# Searching among films that contain germanium for a crystal with a chosen ionisation energy

The aim is to find which of 8 films that contain germanium has an ionisation energy of 10.43 eV, within 0.20 eV, calculating one candidate at a time with HISS in the unnamed code. Relaxation of the structures had been done with HSE06 before this step.

Earlier calculations already provide band gap for all candidates, summarised in this table.

```
candidate,crystal structure,film,band gap (eV)
GeN2(001),Pa-3,9.4 Å,2.9
Ga2GeTe(110),I-42d,16.8 Å,1.3
K2Ge2Pb2O7(10-10),P-3,15.0 Å,4.2
In2GeTe(110),I-42d,4.5 Å,2.0
GeO2(101),P4_12_12,12.3 Å,6.1
Ag2GeTeS2(010),Imm2,5.9 Å,1.6
Ca2Ge3O8(110),C2/m,5.1 Å,5.8
SrGeF6(110),Fm-3m,11.9 Å,8.2
```

The choice of candidates draws on earlier results for films that contain germanium, in which those with a larger band gap mostly show a higher ionisation energy.

A first calculation on Ga2GeTe(110) yields 5.13 eV. The value lies below the target. A candidate with a larger band gap is needed. GeO2(101), at 6.1 eV, gives 10.44 eV. With this result the crystal that was looked for has been found.